Finding a crystal with the right band gap among crystals of space group Pnma that contain selenium

We have 10 crystals of space group Pnma that contain selenium and want the one whose band gap is 0.816 eV, within 0.030 eV. Each candidate gets its own LDA calculation in CP2K, one after another.

We already know the mean atomic mass of all the candidates:

| candidate | mean atomic mass (u) |
|---|---|
| SbAsSe3 | 87 |
| ScSbSe3 | 81 |
| BiSbSe3 | 114 |
| GaSbSe3 | 86 |
| Bi2Se3 | 131 |
| TiSe | 63 |
| CuPSe | 58 |
| In2Se3 | 93 |
| As2Se3 | 77 |
| FeSe | 67 |

We lean on earlier results for crystals of space group Pnma that contain selenium here, which show that those with a higher mean atomic mass mostly also have a larger band gap. Beginning with SbAsSe3, we get a band gap of 0.214 eV. The value is too low. The next choice is therefore Bi2Se3, which has a higher mean atomic mass of 131 u, and its result is 0.808 eV. So the search stops here, since this crystal is the one we were after, found after two runs.